At which biaxial strain in the (0001) plane does the minimum direct gap of LaYScAlO6 (R3) come to 5.32 eV, within 0.03 eV? Calculations with r2SCAN in VASP are used to answer this. Before the present calculations, each structure was relaxed with PBEsol. The available settings are limited to -0.8, 0, +0.8 and +1.6 %.

A first run at 0 % yields 5.16 eV. This is below the target, and one run does not show which direction raises it, so a second run is made at +1.6 %. It gives 4.81 eV.

A straight line through the last two runs reaches the target at about −0.73 %. The nearest available setting is −0.8 %, which gives 5.32 eV. The result lies close enough to the target of 5.32 eV, so no further run is needed.

For reference, all runs are tabulated below in the order of execution.

<table>
<tr><th>strain (%)</th><th>minimum direct gap (eV)</th></tr>
<tr><td>0</td><td>5.16</td></tr>
<tr><td>1.6</td><td>4.81</td></tr>
<tr><td>−0.8</td><td>5.32</td></tr>
</table>